The question here is which of 13 films that contain ruthenium has a surface energy of 1.33 J/m² to within 0.06 J/m². We calculate the surface energy candidate by candidate with PBE, using VASP.

Earlier calculations give the mean nearest-neighbour distance for every candidate, as summarised in the following table.

```json
[
  {"candidate": "TiTaRu2(110)", "crystal structure": "Heusler", "film": "4.4 Å", "mean nearest-neighbour distance (Å)": 2.56},
  {"candidate": "CoRu(001)", "crystal structure": "P2/m", "film": "6.4 Å", "mean nearest-neighbour distance (Å)": 2.52},
  {"candidate": "GaRu2P(100)", "crystal structure": "P2_1", "film": "9.5 Å", "mean nearest-neighbour distance (Å)": 2.34},
  {"candidate": "TiRuO4(100)", "crystal structure": "Cmmm", "film": "6.5 Å", "mean nearest-neighbour distance (Å)": 1.89},
  {"candidate": "PtRuO4(100)", "crystal structure": "Cmmm", "film": "9.7 Å", "mean nearest-neighbour distance (Å)": 1.96},
  {"candidate": "IrRu(001)", "crystal structure": "Pmmn", "film": "14.2 Å", "mean nearest-neighbour distance (Å)": 2.65},
  {"candidate": "AgRu(11-20)", "crystal structure": "WC type", "film": "4.0 Å", "mean nearest-neighbour distance (Å)": 2.55},
  {"candidate": "NbAlRu2(110)", "crystal structure": "P4/mmm", "film": "4.4 Å", "mean nearest-neighbour distance (Å)": 2.58},
  {"candidate": "Fe2NiRu(110)", "crystal structure": "P4/mmm", "film": "6.3 Å", "mean nearest-neighbour distance (Å)": 2.47},
  {"candidate": "RuGeS(100)", "crystal structure": "Pmn2_1", "film": "7.4 Å", "mean nearest-neighbour distance (Å)": 2.34},
  {"candidate": "NiPdRuSi6(100)", "crystal structure": "I4mm", "film": "3.9 Å", "mean nearest-neighbour distance (Å)": 2.36},
  {"candidate": "NiPtRu2(110)", "crystal structure": "P4mm", "film": "5.7 Å", "mean nearest-neighbour distance (Å)": 2.56},
  {"candidate": "Zr3Ru2WSi3(010)", "crystal structure": "Amm2", "film": "17.8 Å", "mean nearest-neighbour distance (Å)": 2.58}
]
```

For films that contain ruthenium, earlier results indicate that the surface energy is mostly higher where the mean nearest-neighbour distance is larger. We rely on this when choosing candidates.

Calculating PtRuO4(100) first, we find a surface energy of 1.09 J/m². The result falls short of the target, which points to a larger mean nearest-neighbour distance. We therefore take RuGeS(100) (2.34 Å) and obtain 1.29 J/m². This is within the tolerance of the target value, so this crystal is the one we were looking for, found after two runs.